We search for the pressure that brings the mean nearest-neighbour distance of AlCuAg (P3m1) to 2.6521 Å within 0.0030 Å, using EAM in LAMMPS. Runs are available at 0, 3, 6 and 9 GPa and at no other setting.

We start at 6 GPa and obtain 2.6742 Å.

It is known that pressure usually brings the atoms closer together. As the present result is too high, the search continues with 9 GPa and finds 2.6533 Å. That meets the target of 2.6521 Å within the tolerance, and the search stops after two runs.